At which biaxial strain in its plane does the mean nearest-neighbour distance of GeBiSbTe4 (single layer) reach 3.0153 Å, within 0.0010 Å? Calculations with PET-MAD-S 1.6 in UPET 0.3.1 answer this. Runs are possible only at 0, +1, +2 and +3 %.

A first run at 0 % yields 2.9878 Å.

It is known that stretching a crystal usually moves its atoms apart. As the value so far is too low, +1 % is chosen next and yields 2.9969 Å.

From a straight line through the last two results, the target lies near +3.0 %. At +3 %, the closest available setting, the result is 3.0160 Å.

This meets the target 3.0153 Å within the tolerance. The search ends here, after three runs.